Search over pressure for a target change in volume per atom in ZrTiSi2 (Pmmm)

For ZrTiSi2 (Pmmm), we look for the pressure that gives a change in volume per atom of -1.72 % within 0.20 %, using PET-OMat-S calculations in UPET. We restrict the calculations to the settings 2, 4, 6 and 8 GPa, since the setup admits no others.

The first run, at 4 GPa, gives -3.52 %.
We are below the target and do not yet know the direction, so we probe 2 GPa. The result is -1.83 %.
The value falls within the tolerance. We stop the search.